Among 14 crystals that contain silicon, we look for a quasiparticle mass enhancement of 1.033, within 0.009, and run PBEsol+DMFT in w2dynamics 1.1.5 on the bands of Quantum ESPRESSO 7.5 on one candidate at a time. The structures come from a prior relaxation with r2SCAN. The DMFT results are for the paramagnetic state at 600 K.

The table below lists the maximum lasting d-shell moment of every candidate from earlier calculations.

```
candidate    structure  max. lasting moment of a d shell (μB)
Pd4SiGe         P4/mmm                                  0.018
NbWSi2C4          P3m1                                  0.064
TaMoSi           P-62m                                  0.094
Ti2SiN        P6_3/mmc                                  0.078
TiSiGe            F222                                  0.064
Mo2Si            P-31m                                  0.072
Ni2Si3Ge         Pn-3m                                  0.036
TiCoSiGe        Pmn2_1                                  0.111
NbV2WSi4          Pmm2                                  0.290
Ti2CoNi2Si4       P3m1                                  0.066
LaRhSi           P2_13                                  0.034
Co2SiGe           P2_1                                  0.100
Nb4AlSiN2        P-6m2                                  0.094
VWSi2C4           P3m1                                  0.076
```

Earlier work on crystals that contain silicon shows the quasiparticle mass enhancement mostly rising together with the maximum lasting d-shell moment, so candidates with a larger maximum lasting d-shell moment are expected to have a larger quasiparticle mass enhancement.

1. The search starts with Ni2Si3Ge and yields 1.067.
2. The result exceeds the target. We therefore pick Pd4SiGe, whose maximum lasting d-shell moment is smaller at 0.018 μB, and obtain 1.020.
3. From a linear estimate, the target lies at a maximum lasting d-shell moment of about 0.023 μB. Among the candidates left, LaRhSi is closest with 0.034 μB, giving 1.028.

This crystal is the one the search looks for, so it ends here.